This entry determines the pressure at which the entropy at 298 K of PtSn (NiAs type) reaches 41.80 J/(K·mol of atoms), within 0.09 J/(K·mol of atoms), using PBEsol calculations in VASP 6.6.1. Of all possible settings, only 0, 2, 4 and 6 GPa are covered by calculations.

A first calculation at 4 GPa returns 40.55 J/(K·mol of atoms). Too low, and with only one point the trend is unknown. A run at 6 GPa gives 40.01 J/(K·mol of atoms). On a straight line through the previous two results the target falls at about -0.6 GPa. Running at 0 GPa, the nearest setting, gives 41.77 J/(K·mol of atoms). With that, the result lies within the tolerance, and the search stops after three runs.